To settle which pressure yields a minimum direct gap of 2.20 eV for HgSO4 (F-43m), within 0.06 eV, a series of PBEsol calculations was run in Quantum ESPRESSO. The geometry of each crystal came from an earlier relaxation with PBE, a method other than the one used for the values here. Runs are available at 0, 2, 4, 6 and 8 GPa and at no other settings.

To begin with, a run at 0 GPa gives 1.58 eV. The search began at the edge of the range, where the result turned out too low. That narrowed the options to settings on one side only, and the following run, with 2 GPa, gives 1.94 eV.

A linear estimate from the last two runs points to roughly 3.4 GPa, so the next run uses the nearest available setting, 4 GPa, and yields 2.24 eV. With that, the target of 2.20 eV is met within the tolerance, and three runs turned out to be enough.

Gathered in one place, the runs look like this, listed from first to last.

```
pressure (GPa)	minimum direct gap (eV)
0	1.58
2	1.94
4	2.24
```